## Screening crystals that contain boron by effective electron mass

Which of 8 crystals that contain boron has an effective electron mass of 0.19 mₑ, within 0.01 mₑ? We calculate the effective electron mass with PBEsol+D3(BJ) in GPAW, one candidate at a time. For the structure relaxation, PBE+D3(BJ) was used, which is not the method behind the values shown here.

For each candidate we already have the minimum direct gap from previous calculations:

| candidate | structure | minimum direct gap (eV) |
|---|---|---|
| B4PN3 | Imm2 | 1.1 |
| CaB2I8 | P-3m1 | 1.4 |
| InB7N8 | Cmm2 | 2.8 |
| Al2GaBN4 | P-6m2 | 2.0 |
| AlGa2B3N6 | Amm2 | 2.2 |
| InBAsN | P-6m2 | 0.7 |
| CdB2I8 | P-3m1 | 0.7 |
| AlBAsN | P-6m2 | 0.6 |

The choice of candidate is guided by earlier results for crystals that contain boron, in which a larger minimum direct gap mostly came with a larger effective electron mass.

The first candidate is AlBAsN, with an effective electron mass of 0.16 mₑ.

The value falls short of the target, so we go to a larger minimum direct gap. For InBAsN (minimum direct gap 0.7 eV), the result is 0.18 mₑ.

This crystal is the one we were looking for, so the search ends after two runs.